The task is to find a crystal with an effective electron mass of 0.13 mₑ, within 0.02 mₑ. There are 10 crystals that contain magnesium to choose from. We calculate them one by one with N12 in VASP. We already have the band gap for all candidates from earlier calculations. They are listed below.

\begin{tabular}{lr}
\hline
candidate & band gap (eV) \\
\hline
MgTiO3 (R3c) & 3.4 \\
MgHgS2 (R-3m) & 1.7 \\
Mg2ZnCdO4 (R-3m) & 2.0 \\
CaMgInAgSe4 (I-4) & 1.4 \\
MgSiO3 (R3c) & 6.0 \\
MgCu2GeSe4 (I-42m) & 0.3 \\
MgZn5Te6 (Pmm2) & 1.4 \\
MgZn5Se6 (Pmm2) & 1.6 \\
MgHgTe2 (I-42d) & 0.8 \\
Mg2InAgSe4 (I-42m) & 1.3 \\
\hline
\end{tabular}

The band gap helps us here. In earlier results for crystals that contain magnesium, crystals with a larger band gap mostly also had a larger effective electron mass. The search begins with MgHgS2, which gives 0.29 mₑ. This lies above the target. So we move to a smaller band gap. Mg2InAgSe4 has 1.3 eV and gives 0.14 mₑ. This crystal meets the target of 0.13 mₑ. The search ends after two runs.